Shear modulus across a set of crystals that contain indium

Which of 13 crystals that contain indium has a shear modulus of 12 GPa, within 3 GPa? The shear modulus is calculated with PET-MAD-S 1.6+D3(BJ) in UPET, one candidate at a time.

For each candidate, the mean nearest-neighbour distance from earlier calculations is given in the table.

| candidate | structure | mean nearest-neighbour distance (Å) |
|---|---|---|
| In4Se3S | P-6m2 | 2.613 |
| GaInAg2Se4 | I-4 | 2.489 |
| AlGaInN3 | P3m1 | 1.942 |
| AlGa2In3N6 | Cm | 1.989 |
| GaInHgTe4 | Aem2 | 2.694 |
| Ga7InTe3Se5 | P3m1 | 2.513 |
| InB7N8 | Cm | 1.488 |
| Sc4AlGaIn2N8 | Cm | 2.169 |
| Ga3In3Sb2As4 | Cm | 2.525 |
| Y2AlGa3In2N8 | Pm | 1.998 |
| Ga5InS6 | Cm | 2.343 |
| NbInF8 | Amm2 | 1.973 |
| Al3GaInAs5 | Pm | 2.456 |

For crystals that contain indium, earlier results indicate that the shear modulus is mostly lower where the mean nearest-neighbour distance is larger. The choice of candidates follows this.

For the first candidate, Ga5InS6, the shear modulus comes out as 21 GPa. This lies above the target. With its larger mean nearest-neighbour distance of 2.489 Å, GaInAg2Se4 is calculated next and gives 13 GPa. This result lies within the tolerance, so this crystal is the one looked for.